Our task is to locate the biaxial strain in the (0001) plane that brings the volume per atom of Al2GaAsP2 (P3m1) to 21.751 Å³, within 0.050 Å³, by means of PBEsol+D3(BJ) calculations in GPAW 26.7.0. The admissible settings for a run are 0, +1, +2 and +3 %. No other values can be treated.

The calculation at +1 %, our starting point, gives 21.114 Å³. We know from physics that stretching a crystal usually gives it more volume. With the present value too low, the appropriate next setting is +2 %, and the calculation there gives 21.417 Å³. From a linear estimate based on the last two runs, the target should be reached at about +3.1 %. The run at +3 %, the nearest possible setting, gives 21.723 Å³. The result therefore meets the target within the tolerance. In total, three runs were needed.